### Matching a desired ionisation energy across films with (110) faces

To find which of 12 films with (110) faces reaches an ionisation energy of 4.38 eV within 0.08 eV, the candidates are calculated one after another with SIESTA 5.4.2 at the PBE level. Previous calculations have established the band gap for each candidate, and the table that follows gathers these results.

| candidate | crystal structure | film | band gap (eV) |
|---|---|---|---|
| PbTe(110) | rock salt | 13.9 Å | 0.91 |
| VCrO4(110) | I4_1md | 6.8 Å | 0.26 |
| SrCl2(110) | fluorite | 17.1 Å | 4.86 |
| GaCuS2(110) | I-42d | 5.7 Å | 1.12 |
| ZrO2(110) | I4_1/amd | 5.6 Å | 3.82 |
| GaAs(110) | zinc blende | 22.4 Å | 0.65 |
| GaSb(110) | zinc blende | 13.2 Å | 0.48 |
| Ta2O5(110) | Cmmm | 7.4 Å | 2.65 |
| Ba2YTaO6(110) | Fm-3m | 12.0 Å | 2.71 |
| InBi(110) | zinc blende | 9.7 Å | 0.22 |
| Pb2TeS(110) | P4/mmm | 6.3 Å | 1.00 |
| Na2HgO2(110) | I4/mmm | 4.9 Å | 1.92 |

Earlier results for films with (110) faces show that those with a larger band gap mostly have a higher ionisation energy, and this trend guided the choice of candidates.

The first candidate is Pb2TeS(110), whose ionisation energy comes out as 4.53 eV. Because the last value is too high, GaAs(110) is chosen next for its smaller band gap of 0.65 eV, yielding 4.79 eV. With GaAs(110) the search moves away from the target, which indicates that the band gap alone does not decide the outcome. As the result exceeds the target, the search turns to a crystal with a smaller band gap, namely InBi(110) (0.22 eV), and obtains 3.97 eV. The linear estimate points to a band gap of about 0.43 eV, and among the crystals still available GaSb(110), at 0.48 eV, lies closest. It gives 4.37 eV. This value matches the target of 4.38 eV within the tolerance, so this crystal is the one sought.